**Looking for the pressure that gives InN (zinc blende) the wanted density**

Looking for the pressure that puts the density of InN (zinc blende) at 7.218 g/cm³ to within 0.030 g/cm³, using optB86b-vdW calculations in VASP. The available settings are limited to 0, 5, 10 and 15 GPa, and the answer must be sought among these.

We started at 0 GPa and got 6.762 g/cm³. The value so far is too low. Since pressure raises the density, the next run uses 10 GPa, which gives 7.230 g/cm³.

That is within the tolerance, so the search stops here after two runs. Interpolated between runs, exactly 7.218 g/cm³ would come at roughly 9.74 GPa.